For NaI (rock salt), the isotropic strain is to be found at which the band gap equals 3.43 eV within 0.01 eV. To this end, a series of calculations is performed in the unnamed plane-wave code with PBE. Runs were possible at -3, -2.5, -2, -1.5, -1, -0.5, 0, +0.5, +1, +1.5, +2, +2.5 and +3 % only, and the discussion below is confined to these settings.

The first calculation, at 0 %, gives 3.58 eV. This value is above the target, and a single run does not reveal in which direction the setting should change. A second calculation is therefore made at -1.5 %, giving 3.70 eV.

A straight line through the last two results reaches the target at about +1.87 %. The nearest available setting is +2 %, which gives 3.43 eV. The deviation from the target is within the tolerance. The search is accordingly complete after three runs.

The entries below correspond to the runs just described and are given in the order of execution.

\begin{tabular}{lr}
\hline
strain (\%) & band gap (eV) \\
\hline
0 & 3.58 \\
-1.5 & 3.70 \\
2 & 3.43 \\
\hline
\end{tabular}